At which share of Ge replaced by Al does the lattice parameter b of Ge3C (Cm) reach 3.62 Å, within 0.01 Å? Calculations with r2SCAN in the unnamed code answer this. The available settings are limited to 0, 3.7, 5.56 and 11.11 %.

Starting at 11.11 % gives 3.45 Å. Run one, at the limit of the range, gave too low a value, which leaves the settings on one side. Of these, 3.7 % is next and yields 3.56 Å. The last step went the right way but not far enough. At 0 % the result is 3.62 Å. The target is met at 0 % with 3.62 Å, after three runs.